Target strain normal to the plane of LiNiO2 (R-3m): scan over biaxial strain in the (0001) plane

Calculations with PET-OMat-S in UPET were run for LiNiO2 (R-3m) to find the biaxial strain in the (0001) plane giving a strain normal to the plane of −0.90 %, within 0.08 %. The available settings were -1.5, -0.75, +0.75 and +1.5 %, and no runs were made at other values.

We started at −1.5 %, which gave 0.76 %. So far the value had been too high. It is established that a crystal that is stretched in a plane usually gets thinner across it, so −0.75 % was chosen for the next run, and it gave 0.40 %.

A linear estimate from the last two runs put the target at about +1.96 %, so we ran at +1.5 %, the closest setting available. It gave −0.85 %. This was close enough to the target, and we stopped the search at that point.